At which biaxial strain in the (001) plane does the birefringence of SiC (zinc blende) reach -0.0209, within 0.0030? PBEsol calculations in Quantum ESPRESSO 7.5 are used to find out. Runs are restricted to 0, +1.5, +3 and +4.5 %, with no intermediate settings possible.

The search begins at 0 %, with a result of 0.0000.

Since the first run, at the extreme setting, came out too high, the search can only move in one direction. +3 % comes next and gives -0.0393.

A straight line through the last two runs reaches the target at about +1.6 %. The nearest available setting is +1.5 %, which gives -0.0207.

This meets the target within the tolerance, which ends the search.